Goal: one of 10 crystals of space group R3m that contain tin with an elastic constant C44 of 25.7 GPa, within 0.7 GPa. Candidates are calculated singly with GFN1-xTB in tblite. The volume per atom of each candidate is known from earlier calculations and is listed below.

| candidate | volume per atom (Å³) |
|---|---|
| Si2Ge7Sn | 24.6 |
| Si8GeSn | 23.0 |
| Ge4Sn5C | 24.9 |
| Si9Sn | 22.8 |
| Si3Ge5Sn2 | 25.1 |
| Si3Sn5 | 29.0 |
| Si4GeSnN8 | 9.5 |
| SiGeSn3 | 29.1 |
| Si4Ge5Sn | 24.0 |
| Si6GeSn | 23.2 |

The choice follows what earlier results show for crystals of space group R3m that contain tin, namely that the elastic constant C44 tends to fall as the volume per atom rises.

1. The first candidate is SiGeSn3, with an elastic constant C44 of 18.5 GPa.
2. Too low, so I move to a smaller volume per atom and pick Si3Ge5Sn2 (25.1 Å³). The result is 25.6 GPa.

With this crystal the search is complete after two runs.